**Finding the right share of Hf replaced by Zr for a chosen density in HfSiO4 (P2)**

We look for the share of Hf replaced by Zr that gives HfSiO4 (P2) a density of 3.218 g/cm³, within 0.080 g/cm³. Each run is a PBEsol calculation in the unnamed plane-wave code. Runs were possible at a fixed set of settings only. These were 0, 33.3, 66.7 and 100 %.

The search begins at 66.7 %, with a result of 3.759 g/cm³. The result is above the target. We need a second point to learn the direction. At 0 %, we get 4.845 g/cm³. A linear estimate from the last two results points to about 100 %. We run the closest setting, 100 %, and get 3.238 g/cm³. The value is within the tolerance. No further runs are needed.